So here's the problem: for LaCuSeO (P4/nmm), what biaxial strain in the (001) plane gives a volume per atom of 17.52 Å³, to within 0.03 Å³? We'll work it out with PET-OMAD-S calculations in UPET. We can only run the calculation at a fixed set of settings, namely -2, -1, 0, +1 and +2 %.

At -1 %, the first calculation comes out at 17.39 Å³. The value so far is too low. We know that stretching a crystal usually gives it more volume, so the next setting should lie on the side that corrects this. That points to 0 %, which gives 17.54 Å³.

So the result falls within the tolerance, and the search is finished after two runs. For exactly 17.52 Å³, interpolation between the runs gives a setting of about -0.13 %.